This section describes a search among 13 crystals of space group Pm for a bulk modulus of 46 GPa, allowing 6 GPa. Candidates are calculated one at a time with MACE-MPA-0 in MACE 0.3.16. As a starting point, earlier calculations supply the volume per atom of each candidate, summarised below.

| candidate | volume per atom (Å³) |
|---|---|
| HfSi5C6 | 11.449 |
| Ni4Pd4Si5Ge3 | 14.016 |
| Si3P2N2 | 14.002 |
| GdYH2O4 | 11.652 |
| ZnCd2HgTe4 | 34.938 |
| CoNi2RuGe4 | 14.048 |
| Mg3ZnCd2O6 | 13.728 |
| CoNi6PtSi4 | 11.414 |
| TiTaV2O8 | 11.110 |
| Ti3CoSi4 | 13.882 |
| NiAu2PtSi4 | 16.560 |
| Al2GaIn2As2P3 | 24.090 |
| Bi2Sb2Te3Se3 | 32.303 |

Earlier results for crystals of space group Pm show that those with a larger volume per atom mostly have a lower bulk modulus. We use this to guide the choice among the candidates.

For TiTaV2O8, the first candidate, the calculation yields 167 GPa. Too high. Following the rule of thumb, we move to a larger volume per atom and calculate Al2GaIn2As2P3 (24.090 Å³), which gives 74 GPa. We are above the target, so a crystal with a larger volume per atom comes next. For Bi2Sb2Te3Se3, with 32.303 Å³, the value is 22 GPa. The outcome of this search is negative. Judging from the values already obtained and from the rule that guided the choice of candidates, the crystal sought would have a volume per atom somewhere between 24.090 Å³ and 32.303 Å³. Among the candidates not yet tried, there is none in this range. The closest value we obtained was 22 GPa, for Bi2Sb2Te3Se3.